**Selecting from crystals that contain gold by mean nearest-neighbour distance**

The mean nearest-neighbour distance should be 1.44 Å, within 0.04 Å. Candidates: 10 crystals that contain gold, calculated in turn with PBE in the unnamed plane-wave code.

The table lists the mean atomic mass, known beforehand, for each candidate.

| candidate | mean atomic mass (u) |
|---|---|
| LiAu (CsCl type) | 101.95 |
| Ti6AgAu (P4/mmm) | 74.01 |
| CsAuBr3 (I4/mmm) | 113.92 |
| Sc2Ta2AgAu (Cm) | 126.11 |
| LaAl7Au3 (R-3c) | 83.52 |
| LuZrAu3Pt (Cm) | 175.36 |
| AuBO2 (R-3m) | 59.94 |
| MgAuSn (half-Heusler) | 113.33 |
| AuB3O6 (C2) | 32.54 |
| TiAu (P-6m2) | 122.42 |

The choice of candidates follows a trend seen earlier for crystals that contain gold. Those with a higher mean atomic mass mostly have a larger mean nearest-neighbour distance.

Ti6AgAu is calculated first and gives 2.88 Å. Above target. Next is AuB3O6, with a lower mean atomic mass of 32.54 u: 1.45 Å. This crystal meets the target within the tolerance. The search stops here.